Selecting from crystals that contain oxygen by their volumes per atom

This section searches 13 crystals that contain oxygen for a crystal with a volume per atom of 16.3 Å³, to within 0.2 Å³. Each candidate in turn is calculated in UPET with PET-OMAD-S. The following table gives the mean atomic mass, known already, for all candidates.

```
candidate,mean atomic mass (u)
CdHgO2 (P4/mmm),86
VIn2PO8 (Amm2),37
Ba3SrMo4O16 (P1),47
Ba4SO3 (Pm-3m),79
BaBiO3 (C2/m),79
Li2HfO3 (C2/m),40
Mg2SiO4 (Imma),20
NbVO5 (Cm),32
Y2Hf2O7 (C2/m),59
Ga2InCu3O6 (C2/m),45
ReMoO6 (P6/mmm),47
KYNiO3 (Imm2),39
Al2O3 (Cmc2_1),20
```

Among crystals that contain oxygen, a higher mean atomic mass has mostly gone together with a larger volume per atom in earlier results, and the search makes use of this. For Ga2InCu3O6, the first candidate, the calculation gives 11.8 Å³. Since the value falls short of the target, the search moves to BaBiO3, whose mean atomic mass of 79 u is higher. Its result is 16.4 Å³. Here the target of 16.3 Å³ is met, and the crystal in question has been found after two runs.